The task was to determine at which biaxial strain in the (100) plane MgZr2PbS6 (Pmm2) has a strain normal to the plane of 0.650 % to within 0.100 %. I answered it with PET-OMAD-S runs in UPET 0.3.1. My runs are restricted to a fixed set of settings, namely -1, -0.5, +0.5 and +1 %.

I began with a run at -1 %, which gave 1.155 %. The value so far is too high. Since a crystal that is stretched in a plane usually gets thinner across it, I moved to +0.5 %, which gave -0.459 %.

From a straight line through the last two runs I expected the target near -0.53 %. The run at -0.5 %, the nearest setting, gave 0.603 %. The result lies within the tolerance of the target, so no further runs are needed.